The Fermi velocity of 11 crystals of the CdI2 type is to be calculated with r2SCAN in VASP 6.6.1, one candidate at a time, until one meets 6.3 ×10⁵ m/s within 0.4 ×10⁵ m/s. For each candidate, the volume per atom has already been calculated, and these values are collected in the following table.

```
candidate  volume per atom (Å³)
Mo2C                      12.53
Fe2Ni                     11.50
Cr2C                       9.71
Mg2Pb                     25.17
ZnAl2                     15.50
NaGe2                     23.28
Ga2Pb                     23.65
WMo2                      15.70
Nb2N                      13.67
MnFe2                     10.10
CoNi2                     10.57
```

Earlier results for crystals of the CdI2 type show that those with a larger volume per atom mostly have a higher Fermi velocity, and this guided the choice of candidates.

Starting with ZnAl2, the calculated Fermi velocity is 13.3 ×10⁵ m/s. The value exceeds the target, so the next candidate has a smaller volume per atom. This is Cr2C, with 9.71 Å³, and it gives 3.8 ×10⁵ m/s. The straight line through the last two points reaches the target at a volume per atom near 11.23 Å³, and Fe2Ni, whose volume per atom of 11.50 Å³ is closest among those left, yields 3.2 ×10⁵ m/s. The result for Fe2Ni runs against the rule of thumb and away from the target, indicating that the volume per atom does not fully determine it. The search proceeds. To raise the result, we choose a crystal with a larger volume per atom, Nb2N at 13.67 Å³, which gives 6.3 ×10⁵ m/s. That places it within the tolerance, and the search concludes after four runs.